## Search over share of Te replaced by Sb for a chosen maximum gap near the Fermi level of MoTeS (sheet)

A maximum gap near the Fermi level of 0.81 eV, within 0.02 eV, is targeted for MoTeS (sheet) by varying the share of Te replaced by Sb. All runs were made in Quantum ESPRESSO 7.5 with PBE. It should be kept in mind that calculations are possible at 0, 8.33, 14.29 and 25 % and at no other settings.

At 0 %, a value of 1.01 eV is obtained. The first run was made at an extreme of the available settings, and its result was too high. Only settings on one side therefore remain, so 14.29 % was tried next. This gave 0.80 eV. That lies within the tolerance, and no further runs were needed.